The mean nearest-neighbour distance of Al2CdSnO6 (P-3m1) should reach 1.910 Å, within 0.001 Å. The biaxial strain in the (0001) plane needed for this is found from r2SCAN+D3(BJ) calculations in VASP 6.6.1. Calculations are available only at the following settings: -2, -1, 0, +1 and +2 %.

A first run is made at 0 %. It gives 1.905 Å. The result is too low, and because stretching a crystal usually moves its atoms apart, the next setting is +1 %. It yields 1.910 Å. The value falls inside the tolerance around the target, 1.910 Å, and the search ends.